At which share of Na replaced by Li does the mean nearest-neighbour distance of NaCl (rock salt) reach 2.806 Å, within 0.010 Å? Calculations with r2SCAN in GPAW are used to answer this. Calculations are available at 0, 25, 50, 75 and 100 % and at no other settings.

The first run, at 25 %, gives 2.752 Å. This is too low. Since a single run does not show in which direction to move, a second run is made at 75 %. It gives 2.635 Å. The linear estimate from the last two runs is about 2 %, and the nearest available setting, 0 %, yields 2.800 Å. This meets the target: at 0 %, the value is 2.800 Å, after three runs in total.